The task is to find, among 13 crystals of space group P3m1, a crystal whose maximum zone-centre phonon frequency without LO shift is 302 cm⁻¹ within 20 cm⁻¹. Each candidate is calculated in turn with r2SCAN, using VASP 6.6.1.

The mean nearest-neighbour distance of every candidate is already known from earlier calculations. The table lists these values.

| candidate | mean nearest-neighbour distance (Å) |
|---|---|
| InAgAsCl | 2.554 |
| GaBP2 | 2.082 |
| Si3Ge2Sn | 2.410 |
| MgBeCd2Te4 | 2.683 |
| AlInAsP | 2.438 |
| Hg2PbTe2S | 2.805 |
| In4Sb2AsP | 2.684 |
| In2SbP | 2.633 |
| B4Sb2AsP | 2.102 |
| Hg4Se3S | 2.639 |
| MgSiAs2 | 2.375 |
| MgSiP2 | 2.269 |
| ScIn3N4 | 2.141 |

Guide for the search: in earlier results for crystals of space group P3m1, a larger mean nearest-neighbour distance mostly came with a lower maximum zone-centre phonon frequency without LO shift.

The first candidate is GaBP2, with a maximum zone-centre phonon frequency without LO shift of 713 cm⁻¹.

Above the target: the next choice is In2SbP, with a larger mean nearest-neighbour distance of 2.633 Å, giving 296 cm⁻¹.

Its value matches the target of 302 cm⁻¹ within the tolerance, so this is the crystal we were looking for.